Our goal was a volume per atom of 12.061 Å³, within 0.010 Å³, for Hf2TiWO8 (Pm). The question was which biaxial strain in the (001) plane gave this, and we found out by calculation with PET-OMat-S in UPET. We restricted ourselves to -2.4, -1.6, -0.8 and 0 %, because no calculations could be carried out at any other setting.

At 0 %, the first calculation gave 12.130 Å³. We were too high at this stage. Since stretching a crystal usually gives it more volume, we moved to -1.6 %, on the side that should correct this. That run gave 11.979 Å³.

A straight line through the last two runs reached the target at about -0.73 %. The nearest setting available was -0.8 %, which gave 12.056 Å³. The value lay within the tolerance, and the search was complete after three runs.